Which pressure brings the mean nearest-neighbour distance of GaN (wurtzite) to 1.903 Å, within 0.002 Å? LDA calculations in CP2K 2026.2 are made at several settings to find out. The available settings are limited to 0, 4, 8 and 12 GPa.

A first calculation at 8 GPa yields 1.914 Å.
So far the value was too high. The next setting, 12 GPa, lies on the side indicated by the fact that pressure usually brings the atoms closer together. Its result was 1.903 Å.
This lies within the tolerance of the target, so the search ends.